Pressure as a control on the volume per atom of ZrHf2N2 (R3m)

For ZrHf2N2 (R3m), the question is which pressure yields a volume per atom of 12.83 Å³ within 0.03 Å³. Calculations with LDA, carried out in Quantum ESPRESSO, provide the answer. No settings other than 0, 2.5, 5 and 10 GPa were considered in the runs.

The search opens with a run at 0 GPa, which gives 13.39 Å³. The current value is too high, and the physics offers a clear guide here: pressure lowers the volume per atom. Following this, the search turns to 2.5 GPa, where the value is 13.24 Å³. Fitting a straight line to the last two results gives an estimate of about 9.3 GPa. The nearest available choice is 10 GPa, where the calculation returns 12.85 Å³. This meets the target of 12.83 Å³ within the tolerance, which concludes the search after three runs.

Taken together, the runs described above are shown in the table that follows, in the order they were completed.

| pressure (GPa) | volume per atom (Å³) |
|---|---|
| 0 | 13.39 |
| 2.5 | 13.24 |
| 10 | 12.85 |